For ZnSiN2 (R-3m), the biaxial strain in the (0001) plane is varied until the calculated strain normal to the plane equals -0.301 % within 0.070 %. All runs use PBEsol in VASP 6.6.1. Only the following settings can be evaluated: -1.6, -0.8, +0.8 and +1.6 %.

A first calculation at -0.8 % yields 0.328 %. The value so far is too high. Since a crystal that is stretched in a plane usually gets thinner across it, the next run uses +1.6 %, which gives -0.657 %. Using a linear estimate from the last two runs, the target lies at about +0.73 %. The nearest available setting, +0.8 %, gives -0.329 %. The result is close enough to the target, and the search stops after three runs.